Which of 13 crystals that contain ruthenium has an elastic constant C12 of 173 GPa, within 4 GPa? We calculate the elastic constant C12 with PBEsol in the unnamed code, one candidate at a time.

From earlier calculations we already know the formation energy of every candidate, as the following table shows.

| candidate | structure | formation energy (eV/atom) |
|---|---|---|
| Al6Cu3PtRu2 | P4/mmm | -0.5381 |
| Ta2RuW | P4/mmm | -0.2732 |
| AlCu2Ru | P-3m1 | 0.0977 |
| AuRu | WC type | 0.5150 |
| MgRu2 | cubic Laves | 0.2329 |
| Ti2TaRu3 | P4/mmm | -0.6138 |
| NiCuRu | P3m1 | 0.1752 |
| AlRu3Mo2 | P4/mmm | -0.1805 |
| AgIrRuMo | P3m1 | 0.1661 |
| AlRhRuMo | P4mm | -0.4688 |
| TiTa2Ru3 | P4/mmm | -0.4478 |
| Al3CoNiRu | P4mm | -0.6485 |
| ThRu2Si2 | I4/mmm | -0.9607 |

Among crystals that contain ruthenium, a higher formation energy has mostly gone with a higher elastic constant C12 in earlier results. This guides which candidate to try next. The first candidate is TiTa2Ru3, and its elastic constant C12 comes out as 168 GPa. Since the result is below the target, the next candidate should have a higher formation energy. We choose AlRu3Mo2 (-0.1805 eV/atom), which gives 134 GPa. Contrary to the rule of thumb, AlRu3Mo2 takes us away from the target. More than the formation energy is at play, so the search continues. Because the last result is too low, the next choice is MgRu2, a crystal with a higher formation energy (0.2329 eV/atom). It gives 171 GPa. This crystal therefore meets the target of 173 GPa, and the search is complete.